Target: a mean nearest-neighbour distance of 2.4208 Å for Al2InFe3Co6 (Immm), within 0.0020 Å. The setting to vary is the biaxial strain in the (001) plane. All runs use PBEsol in VASP. The search is limited to -3.6, -2.4, -1.2 and 0 %. Runs cannot be made at any other setting.

A first calculation at -1.2 % gives 2.4108 Å.

The value so far is too low. It is known that stretching a crystal usually moves its atoms apart. The next setting is therefore 0 %. It gives 2.4199 Å.

The result meets the target of 2.4208 Å within the tolerance. The search stops after two runs.